## Matching a required basal-plane lattice thermal conductivity at 300 K within crystals of three elements

Using PBEsol in GPAW, we calculate the basal-plane lattice thermal conductivity at 300 K of 13 crystals of three elements in sequence until one reaches 20 W/(m K) within 2 W/(m K). For each candidate, the Debye temperature is known from earlier calculations and is listed below.

| candidate | structure | elastic Debye temperature (K) |
|---|---|---|
| LiIrS2 | P-3m1 | 337 |
| KCdP | P4/nmm | 250 |
| AlInAs2 | P-4m2 | 294 |
| ZnHgS2 | P-4m2 | 230 |
| KNaTe | P4/nmm | 183 |
| CdZnS2 | P-4m2 | 276 |
| BAsO4 | I-4 | 493 |
| ZrGeC2 | P3m1 | 434 |
| GaAlAs2 | P3m1 | 346 |
| Na2BrCl | P4/mmm | 254 |
| Sr2PCl | R-3m | 265 |
| GePbC2 | P-4m2 | 444 |
| Be4Te3Se | P-4m2 | 352 |

The choice of the next candidate follows a trend seen in earlier results for crystals of three elements: a higher Debye temperature mostly accompanies a higher basal-plane lattice thermal conductivity at 300 K. Starting with GaAlAs2, we obtain a basal-plane lattice thermal conductivity at 300 K of 35 W/(m K). The value is too high. Next comes CdZnS2, with a lower Debye temperature of 276 K, giving 15 W/(m K). A linear estimate from the last two results places the target near a Debye temperature of 294 K. The closest remaining candidate, AlInAs2 at 294 K, yields 22 W/(m K). No further candidates need to be examined, since this crystal meets the tolerance.